We searched for the thickness of a film with (110) faces that brings the electron affinity of Na2Se (antifluorite) to 2.605 eV within 0.020 eV, using PBE in VASP 6.6.1. No setting other than 4.8, 9.7, 14.5 and 19.4 Å can be run.

The first run, at 14.5 Å, gives 2.668 eV. Since the value is too high and one run leaves the direction open, we test 4.8 Å and get 2.283 eV.

As the target falls between the results for 4.8 Å and 14.5 Å, the run at 9.7 Å is next, with 2.594 eV. That matches 2.605 eV within tolerance, so the search stops here, after three runs.